## Search over biaxial strain in the (001) plane for the volume per atom of Y2CdS4 (spinel)

Y2CdS4 (spinel), volume per atom. Want 25.06 Å³, within 0.05 Å³. Will scan biaxial strain in the (001) plane. PBEsol calculations in the unnamed code. Settings are limited to -3, -1.5, 0, +1.5 and +3 %. Other values cannot be run.

First run at -3 %: 24.03 Å³. -1.5 % is next, because stretching a crystal usually gives it more volume and the value so far is too low. It gives 24.35 Å³. From a straight line through the last two results: about +1.8 %. Nearest setting, +1.5 %, gives 24.88 Å³. A line through the last two points hits the target near +2.5 %. Closest option is +3 %. Got 25.06 Å³. This meets the target of 25.06 Å³. Done after four runs.